### Finding a given minimum direct gap among crystals that contain cadmium

The question is which of 12 crystals that contain cadmium has a minimum direct gap of 1.33 eV, within 0.10 eV. The minimum direct gap is calculated with LAK in VASP, one candidate at a time. Structural relaxation was done separately, with PBEsol, prior to the calculations reported here.

The mean atomic mass of every candidate is already known and is listed below.

<table>
<tr><th>candidate</th><th>mean atomic mass (u)</th></tr>
<tr><td>Be3CdTe4 (Cm)</td><td>81.23</td></tr>
<tr><td>ZnCd3Se4 (Cmmm)</td><td>89.81</td></tr>
<tr><td>CdS (rock salt)</td><td>72.23</td></tr>
<tr><td>CdSnO3 (Pnma)</td><td>55.82</td></tr>
<tr><td>CdPb3S4 (R-3m)</td><td>107.78</td></tr>
<tr><td>Cd5HgSe6 (P3m1)</td><td>103.04</td></tr>
<tr><td>Cd4TeSeS2 (R3m)</td><td>90.04</td></tr>
<tr><td>Cd5HgS6 (P3m1)</td><td>79.58</td></tr>
<tr><td>Cd2GeSnO6 (R3)</td><td>51.22</td></tr>
<tr><td>MgCdSeS (R3m)</td><td>61.94</td></tr>
<tr><td>Mg3Cd2O5 (I4/mmm)</td><td>37.77</td></tr>
<tr><td>Cd5HgTe6 (P3m1)</td><td>127.35</td></tr>
</table>

For crystals that contain cadmium, earlier calculations indicate that where the mean atomic mass is higher, the minimum direct gap is mostly smaller. This trend steers the search.

The crystal CdS comes first, and its minimum direct gap turns out to be 3.20 eV. As the result is too high, the search moves to a higher mean atomic mass and takes CdPb3S4 (107.78 u), which comes out at 1.31 eV. This result lies within the tolerance, and the crystal is the one sought.